# The thickness of a film with (11-20) faces at which NbN (WC type) reaches a given mean nearest-neighbour distance

The runs below search for the thickness of a film with (11-20) faces that gives NbN (WC type) a mean nearest-neighbour distance of 2.1300 Å, allowing 0.0020 Å either way. They were done with PBE in CP2K 2026.2. Calculations exist at 4.4, 5.9, 7.4 and 8.8 Å. Settings in between were not run.

A first run is made at 8.8 Å. It gives 2.1687 Å. The first run used a setting at one end of the available range, and its value came out too high. Only settings on one side of it remain, so the next run uses 7.4 Å. It gives 2.1581 Å.

The result came closer to the target but did not reach it, so the search continues to 5.9 Å. There the result is 2.1292 Å. That lies close enough to the target of 2.1300 Å, so no further runs are needed.